The aim was to find, among 12 films with (11-20) faces, one whose ionisation energy is 6.21 eV to within 0.09 eV, calculating candidates one after another with BLYP in SIESTA. All structures were relaxed with PBEsol before these calculations.

Earlier calculations provide the band gap for the candidates, as summarised in the table.

```
candidate          crystal structure                    film  band gap (eV)
YAlO3(11-20)                       –   8 Å, O at the surface          4.168
ScInO3(11-20)                    R3c                  10.8 Å          2.150
Ga3SbAsP(11-20)                 P3m1                   4.1 Å          1.478
ScAlN2(11-20)                   R-3m                   4.5 Å          0.194
Y3Al3Se2O7(11-20)                  –  8 Å, Se at the surface          2.647
LuYO3(11-20)                    P3m1                   3.6 Å          3.062
ZnTe(11-20)                 wurtzite                   8.6 Å          2.370
SnGeSiC(11-20)                   R3m                   7.5 Å          0.186
MgCdSeS(11-20)                  P3m1                   6.3 Å          2.621
GaAlAs2(11-20)                   R3m                   8.0 Å          1.242
Al4C3(11-20)                    R-3m                   5.0 Å          0.315
Li2NbBiO6(11-20)                 R-3                   5.2 Å          1.150
```

Earlier results for films with (11-20) faces show that those with a larger band gap mostly have a higher ionisation energy, which guides the choice among these candidates. For ZnTe(11-20), the first candidate, the ionisation energy is 5.00 eV. The value is below the target, and the next candidate therefore has a larger band gap. For YAlO3(11-20), with 4.168 eV, the result is 6.18 eV. That is close enough to the target, 6.21 eV, and the search ends with this crystal after two runs.